The biaxial strain in the (0001) plane that gives SiC (P6_3mc) a chosen density

At which biaxial strain in the (0001) plane does the density of SiC (P6_3mc) reach 3.11 g/cm³? A deviation of 0.01 g/cm³ is allowed. The runs use PBE in GPAW 26.7.0. The settings at which a calculation may be performed are restricted to -0.8, 0, +0.8 and +1.6 %.

The first result is 3.16 g/cm³. It comes from the run at 0 %.

So far the result was too high. It is known that stretching a crystal usually lowers its density. That pointed to +1.6 % as the next setting. The run gave 3.07 g/cm³.

Draw a straight line through the last two results. It meets the target near +0.89 %. The closest setting is +0.8 %, which gives 3.11 g/cm³.

The target is met within the tolerance. That ends the search after three runs.